For Cd4TeSe2S (Pmm2), the strain along [010] under uniaxial stress is sought at which the density equals 5.56 g/cm³ to within 0.01 g/cm³. Each run uses Stillinger-Weber in LAMMPS 22 Jul 2025. Calculations are available only at -2, -1, 0, +1 and +2 %.

The search begins at -1 %, with a result of 5.64 g/cm³. So far the value is too high. The next setting, 0 %, is chosen on the side indicated by the fact that stretching a crystal usually lowers its density, and it gives 5.61 g/cm³. A straight line through the last two runs reaches the target at about +1.7 %. The nearest available setting is +2 %, which gives 5.56 g/cm³. This run is within the tolerance, and the search concludes after three runs.